Using r2SCAN in VASP, candidates from 11 crystals that contain niobium are calculated in turn to find a formation energy of -0.330 eV/atom, within 0.040 eV/atom. Known mean atomic mass of each candidate:

| candidate | mean atomic mass (u) |
|---|---|
| TaNbW2S5O3 (Cm) | 70.8 |
| TaNb2CN2 (P-3m1) | 67.8 |
| ZrNb2N3 (I4/mmm) | 53.2 |
| ScNbN2O (Cmmm) | 36.4 |
| Ta4Nb2AsPC4 (Cm) | 88.6 |
| Zr2HfNbW4Si8 (Pm) | 88.4 |
| TaNbC (P-3m1) | 95.3 |
| TaNb3Si8 (C222) | 57.0 |
| Nb3Pt (Pm-3n) | 118.4 |
| Na3NbS4 (I-43m) | 36.3 |
| Nb2VCN2 (P-6m2) | 46.1 |

Earlier results for crystals that contain niobium show that those with a higher mean atomic mass mostly have a higher formation energy. This guides the choice.

Na3NbS4 is calculated first and gives -1.303 eV/atom. To raise the result, the next crystal has a higher mean atomic mass: Zr2HfNbW4Si8, at 88.4 u. Its calculation gives -0.356 eV/atom. Close enough to -0.330 eV/atom, so this crystal is the one looked for.